**Search for a target shear modulus among crystals of space group Pm that contain nitrogen**

The aim is to find, among 11 crystals of space group Pm that contain nitrogen, one with a shear modulus of 77.8 GPa to within 3.0 GPa. Candidates are calculated one after another using PBE in the unnamed plane-wave code. The following table lists the formation energy of each candidate, known from earlier calculations.

<table>
<tr><th>candidate</th><th>formation energy (eV/atom)</th></tr>
<tr><td>YAlGa2N4</td><td>-0.81</td></tr>
<tr><td>ZnAl6SiN8</td><td>-1.20</td></tr>
<tr><td>Si4GeSnN8</td><td>-0.56</td></tr>
<tr><td>AlGa2As2N</td><td>-0.26</td></tr>
<tr><td>Ge5SnN8</td><td>0.10</td></tr>
<tr><td>Ta2NbCN2</td><td>-0.87</td></tr>
<tr><td>Si2Ge3SnN8</td><td>-0.22</td></tr>
<tr><td>ScAl2InN4</td><td>-1.00</td></tr>
<tr><td>V3Bi3N8</td><td>0.02</td></tr>
<tr><td>ScAlGa2N4</td><td>-0.92</td></tr>
<tr><td>Si3Ge2SnN8</td><td>-0.39</td></tr>
</table>

Among crystals of space group Pm that contain nitrogen, a higher formation energy has mostly gone with a lower shear modulus in earlier results. The choice of candidate follows this. First in line is Ta2NbCN2. Its calculated shear modulus is 162.1 GPa. Because the last result is too high, Ge5SnN8 is chosen next for its higher formation energy, 0.10 eV/atom. It yields 64.6 GPa. Joining the last two results by a straight line gives a formation energy of roughly -0.03 eV/atom for the target. With a formation energy of 0.02 eV/atom, V3Bi3N8 is the closest of those left, and its result is 22.4 GPa. The result for V3Bi3N8 moved away from the target, against the rule of thumb, so the formation energy is not all that determines the outcome. The search continues. Because the last result is too low, Si4GeSnN8 is chosen next for its lower formation energy, -0.56 eV/atom. It yields 83.3 GPa. From a straight line through the two latest points, a formation energy of about -0.51 eV/atom is expected to meet the target. Next comes Si3Ge2SnN8, whose formation energy of -0.39 eV/atom is the closest available, with a result of 79.5 GPa. This crystal is therefore the one sought, and the search ends.